## Searching crystals that contain hafnium for a target Young's modulus

This section searches 12 crystals that contain hafnium for one whose Young's modulus is 87.3 GPa, within 10.0 GPa. Each candidate is calculated in turn with SevenNet-l3i5 in SevenNet 0.13.0.

The table below collects the volume per atom of the candidates, as found in earlier calculations.

```
candidate           volume per atom (Å³)
ScZr3HfAlN2 (P3m1)                  17.0
HfCoSi2 (Pmma)                      15.1
HfTi2C3 (C2/m)                      11.0
ZrHf2TaSi8 (C222)                   15.8
ZrHf3O8 (P-1)                       11.4
Hf2CuPt (P4/mmm)                    17.8
ZrHf2SnS8 (R3m)                     21.1
HfNbCN (P3m1)                       11.7
Zr3HfO8 (Immm)                      13.2
Zr2HfAl3Ni3 (Amm2)                  15.9
Zr2HfCN2 (Immm)                     12.4
ZrHfAlN3 (P3m1)                     10.9
```

Since earlier results for crystals that contain hafnium show that those with a larger volume per atom mostly have a lower Young's modulus, the volume per atom of each candidate offered a guide to where its Young's modulus would lie. The first result is that of ZrHf2SnS8: 62.9 GPa. The result lies below the target. The next candidate therefore has a smaller volume per atom: Hf2CuPt, at 17.8 Å³, which gives 87.8 GPa. This is the crystal sought, since its result meets the target of 87.3 GPa.